A crystal with a longitudinal speed of sound of 4.184 km/s within 0.080 km/s is sought among 13 crystals that contain strontium. The calculations, performed one candidate at a time, employ PBEsol in Quantum ESPRESSO 7.5. The following table gives the volume per atom of the candidates, taken from previous calculations.

| candidate | volume per atom (Å³) |
|---|---|
| SrZnPF (P4/nmm) | 17.612 |
| SrCaPCl (P4/mmm) | 26.077 |
| K2SrSb2O7 (I4/mmm) | 14.281 |
| LiSrH3 (cubic perovskite) | 10.545 |
| Sr2BrN (R-3m) | 23.749 |
| Sr3BiP (Pm-3m) | 36.850 |
| BaSr3S4 (Pm-3m) | 28.080 |
| SrAsH (R3m) | 21.351 |
| BaSrGe (half-Heusler) | 38.983 |
| SrCa2Te3 (P-3m1) | 32.726 |
| Sr4SeO3 (Pm-3m) | 20.778 |
| Sr4Sb2O (I4/mmm) | 29.629 |
| SrCa2Sb2 (P-3m1) | 35.036 |

Within crystals that contain strontium, a larger volume per atom has mostly been found together with a lower longitudinal speed of sound in previous results, and this observation informs which candidate is examined next. The initial candidate, Sr2BrN, returns a longitudinal speed of sound of 4.391 km/s. With the result too high, SrCaPCl is selected for its larger volume per atom (26.077 Å³). Its calculated value is 5.210 km/s. The result for SrCaPCl moved away from the target, contrary to the rule of thumb, indicating that the volume per atom is not the only factor. The search continues. With the result too high, Sr3BiP is selected for its larger volume per atom (36.850 Å³). Its calculated value is 3.764 km/s. Drawing a straight line through the last two points, the target corresponds to a volume per atom near 33.721 Å³. Of those left, SrCa2Te3 is closest at 32.726 Å³, and its result is 3.908 km/s. The linear estimate based on the preceding two results gives a volume per atom of roughly 24.822 Å³. We therefore calculate BaSr3S4 (28.080 Å³), the closest remaining candidate, and obtain 4.892 km/s. A linear estimate places the target at a volume per atom of about 31.423 Å³. Among the candidates still available, Sr4Sb2O (29.629 Å³) lies nearest and returns 4.181 km/s. Its result meets the target of 4.184 km/s, so this is the crystal that was looked for.